Finding the strain along [010] under uniaxial stress at which PdPtSe3S (P2_1) reaches a chosen minimum direct gap

Calculations with HSE06@PBE in GPAW 26.7.0 are used to find out which strain along [010] under uniaxial stress brings the minimum direct gap of PdPtSe3S (P2_1) to 1.252 eV, to within 0.020 eV. A separate method, rev-vdW-DF2, was used to relax the crystal structures before these calculations were made. No settings other than -3, -1.5, 0, +1.5 and +3 % can be used in the calculations.

The value at +1.5 %, the first setting tried, is 1.362 eV. This is higher than the target. To see which direction helps, a second run is made at 0 %, with a result of 1.477 eV. From the last two runs, a straight line would reach the target near +2.9 %. Since the nearest available setting is +3 %, the next run uses it and gives 1.243 eV. The result is within the tolerance, so the search is complete after three runs.